# Using the strain along [010] under uniaxial stress to bring the effective hole mass of In2Ge2O7 (C2/m) to a wanted value

Suppose we need In2Ge2O7 (C2/m) with an effective hole mass of 1.18 mₑ, within 0.01 mₑ. Which strain along [010] under uniaxial stress achieves this? Calculations with PBEsol in VASP will tell. Calculations are available only at the following settings: -1, 0, +1 and +2 %.

The first run, at 0 %, gives 1.22 mₑ.

So far the value is above the target. A second point at -1 % gives 1.18 mₑ.

Since this result is within the tolerance of the target, no further run is needed.